For KTaO3 (cubic perovskite), the pressure yielding a volume per atom of 9.7 Å³ to within 0.2 Å³ is sought. PBE calculations with the unnamed plane-wave code are used for this purpose. Runs could be performed at -2, -1, 0, 3, 7, 30, 75 and 100 GPa only.

The first run, at 0 GPa, gives 13.0 Å³. Because pressure lowers the volume per atom and the current value was too high, 7 GPa was chosen for the next run, giving 12.6 Å³. Linear estimation based on the last two runs gives a setting of about 57.7 GPa. The run at 75 GPa, the closest available, results in 10.3 Å³. The target is estimated at roughly 92.7 GPa by a straight line through the last two points. The calculation is performed at the nearest available setting, 100 GPa, giving 9.8 Å³. With 9.8 Å³ at 100 GPa, the target is reached. In total, four runs were required.